At which biaxial strain in the (001) plane does the volume per atom of NbGa3 (I4/mmm) reach 14.888 Å³, within 0.040 Å³? Calculations with LDA in GPAW 26.7.0 answer this. Runs could be performed at -1.5, -0.75, 0, +0.75 and +1.5 % and at no other settings.

The search begins at 0 %, which gives 15.090 Å³. Here the value was too high, and stretching a crystal usually gives it more volume. The next setting chosen on that basis was -0.75 %, giving 14.915 Å³. Since this is within the tolerance of the target value, the search was complete after two runs.